Pressure and the mean nearest-neighbour distance of AlSb (zinc blende)

The aim was to find the pressure that brings the mean nearest-neighbour distance of AlSb (zinc blende) to 2.6021 Å, within 0.0050 Å. I calculated it with PBEsol in VASP 6.6.1. My runs can be set up at 0, 2, 4 and 6 GPa and nowhere else.

A first calculation at 4 GPa gives 2.6142 Å. So far the value is too high. Since pressure usually brings the atoms closer together, I moved to 6 GPa, which gives 2.5910 Å. No available setting meets the target. The results for the neighbouring settings 4 GPa and 6 GPa enclose 2.6021 Å, yet both fall outside the tolerance. I list 6 GPa as the closest, with 2.5910 Å, and linear interpolation between the two gives about 5.0 GPa.